## The share of Si replaced by C at which Si (diamond) reaches the wanted heat capacity at 300 K

In this part we want to find the share of Si replaced by C at which the heat capacity at 300 K of Si (diamond) reaches 20 J/(K·mol of atoms), within 1 J/(K·mol of atoms). To answer this we ran calculations with PET-OMAD-S in UPET 0.3.1. The calculations could be done at 0, 62.5, 87.5 and 100 % only.

At 87.5 %, the result is 10 J/(K·mol of atoms). This is too low, and one run cannot tell us which way to go, so we tried 0 % next. It gives 20 J/(K·mol of atoms). This is close enough to 20 J/(K·mol of atoms), and we are done after two runs.